The target is a volume per atom of 33.584 Å³, within 0.600 Å³. There are 13 crystals that contain bismuth to choose from. Candidates are calculated one by one, using rev-vdW-DF2 in VASP 6.6.1. The mean atomic mass is already available for all candidates. The table gives it.

| candidate | structure | mean atomic mass (u) |
|---|---|---|
| ScGe2BiS5 | R3m | 62 |
| GeBi2Te3S | R3m | 129 |
| GaGeBiTe4 | R3m | 123 |
| GeBi3SbTe7 | P3m1 | 143 |
| MnBiS3 | C2/m | 72 |
| GeBi2Te2S2 | R-3m | 116 |
| Bi2SeSCl2 | Pmc2_1 | 100 |
| GeBiSbTe4 | P2_1/m | 131 |
| Ba2TaBiO6 | Pmm2 | 76 |
| BiSbTe3 | P3m1 | 143 |
| AgBiHN | R3m | 83 |
| Ge3Bi2Te6 | R3m | 127 |
| Bi4Te5Se | Cm | 155 |

Earlier results cover crystals that contain bismuth. In them, the volume per atom is mostly larger where the mean atomic mass is higher. This helps decide which candidate to try.

The first calculation is for ScGe2BiS5. It gives a volume per atom of 22.587 Å³. Too low. The next candidate needs a higher mean atomic mass. That is GeBi2Te2S2, at 116 u. Its result is 27.087 Å³. The result is below the target. A crystal with a higher mean atomic mass is needed. Bi4Te5Se has a mean atomic mass of 155 u, and it gives 33.152 Å³. The value lies within the tolerance. The crystal we wanted has been found.